Our task is to find, among 11 crystals of three elements, a crystal whose density equals 9.0 g/cm³ within 0.2 g/cm³. Calculations with rev-vdW-DF2 in VASP are carried out for one candidate at a time. Each candidate's mean atomic mass is known already, and the table below lists it.

```json
[
  {"candidate": "CrNiCl6 (R3)", "mean atomic mass (u)": 40.4},
  {"candidate": "W4Se5S3 (P3m1)", "mean atomic mass (u)": 102.2},
  {"candidate": "ZnGa2S4 (R3m)", "mean atomic mass (u)": 47.6},
  {"candidate": "ZrPtS4 (P2/m)", "mean atomic mass (u)": 69.1},
  {"candidate": "In2PN (P3m1)", "mean atomic mass (u)": 68.7},
  {"candidate": "Ga2PCl (P3m1)", "mean atomic mass (u)": 51.5},
  {"candidate": "MoSeS (P-3m1)", "mean atomic mass (u)": 69.0},
  {"candidate": "TaW3Se8 (Pmm2)", "mean atomic mass (u)": 113.7},
  {"candidate": "InPbTe (R-3m)", "mean atomic mass (u)": 149.9},
  {"candidate": "Al3B5N8 (C2)", "mean atomic mass (u)": 15.4},
  {"candidate": "B6PN5 (P-62m)", "mean atomic mass (u)": 13.8}
]
```

Earlier results for crystals of three elements show that those with a higher mean atomic mass mostly have a higher density as well. This guides the choice of the next candidate.

The first candidate is ZrPtS4. Its density comes out as 5.6 g/cm³.

The value lies below the target, which points to a crystal with a higher mean atomic mass. For TaW3Se8, with 113.7 u, the result is 9.0 g/cm³.

The value is within the tolerance of the target, and this crystal is the one sought.